At which share of Ga replaced by Al does the bulk modulus of Ga2Au (antifluorite) reach 102 GPa, within 1 GPa? PBE calculations in the unnamed plane-wave code answer this. The accessible settings are limited to 0, 25, 62.5, 87.5 and 100 %.

The first run, at 25 %, gives 74 GPa. Below the target, and with one run the way to go is unclear. The run at 87.5 % gives 102 GPa. The result lies close enough to 102 GPa, within the tolerance, and the search is complete.